### Finding the biaxial strain in the (0001) plane that gives BaLiP (P-62m) its wanted minimum optical phonon frequency

For BaLiP (P-62m), we search for the biaxial strain in the (0001) plane that brings the minimum optical phonon frequency to 75.89 cm⁻¹, within 0.60 cm⁻¹. Each run uses PBEsol in GPAW. Only the settings 0, +0.8, +1.6 and +2.4 % are available for a run, and the search stays within them.

At +1.6 %, the first calculation yields 67.86 cm⁻¹.

We need a second point, because the value is too low and one run does not show the way. At +0.8 % we get 72.01 cm⁻¹.

A linear estimate gives about +0.05 %. Since 0 % is the nearest available setting, we run it and get 75.55 cm⁻¹.

This meets the target of 75.89 cm⁻¹ within the tolerance, after three runs in total.